For Mg2PtPb (P6_3/mmc), the question is at which pressure the mean nearest-neighbour distance reaches 2.7254 Å, within 0.0010 Å. Calculations with PET-OMat-S in UPET answer it one run at a time. Only the following settings can be computed: 0, 0.5, 1 and 2 GPa.

A first calculation at 0 GPa yields 2.7375 Å. The value so far is too high. Since pressure usually brings the atoms closer together, the next setting to try is 0.5 GPa, on the side this points to. It gives 2.7317 Å. Following a straight line through the latest two runs leads to roughly 1.04 GPa. At 1 GPa, the closest setting, the value is 2.7260 Å. With this, the target of 2.7254 Å is met within the tolerance, and no further runs are needed.